## Screening crystals of space group R-3c for a specified density

A crystal with a density of 3.27 g/cm³, within 0.20 g/cm³, was sought among 16 crystals of space group R-3c. The density was calculated for one candidate after another with PBE in VASP. For each candidate, the mean atomic mass, which was known beforehand, is given in the following table.

```
candidate,mean atomic mass (u)
Cd2O3,54.56
ZrBiS3,79.28
Bi2Se3,130.97
V2O3,29.98
Be3P,14.50
Ge3As2,73.55
Zr2C3,43.70
Zr3Cl2,68.91
Ba3S2,95.22
Si3O,25.06
NaAsTe3,96.14
P,30.97
Pt2C3,85.24
Ge2S3,48.29
As3P2,57.34
Ge2Se3,76.43
```

For crystals of space group R-3c, a higher mean atomic mass has been found in earlier results to go mostly with a higher density. The choice was guided by this.

A value of 5.11 g/cm³ was obtained for V2O3, the first candidate. Too high a result was obtained, and the next candidate, Be3P, was picked for its lower mean atomic mass of 14.50 u. Its result is 2.05 g/cm³. A straight line through the last two results puts the target at a mean atomic mass of about 20.67 u. Of the candidates left, Si3O comes nearest (25.06 u), and it gave 3.30 g/cm³. The tolerance is met, so this is the crystal that was being looked for.